This section seeks the pressure that brings the mean nearest-neighbour distance of NbAlO4 (P2_1/c) to 1.8891 Å within 0.0010 Å, using a series of MACE-MPA-0 calculations in MACE. The set of settings at which calculations were possible is limited to 0, 3, 6 and 9 GPa.

The first calculation, at 0 GPa, gives 1.9055 Å. The value obtained so far is too high. Since pressure usually brings the atoms closer together, the next run uses 3 GPa, which gives 1.8970 Å.

A straight line through the preceding two runs meets the target at approximately 5.8 GPa. Since 6 GPa is the nearest setting available, the calculation is made there, giving 1.8887 Å. With this result inside the tolerance, the search is complete after three runs.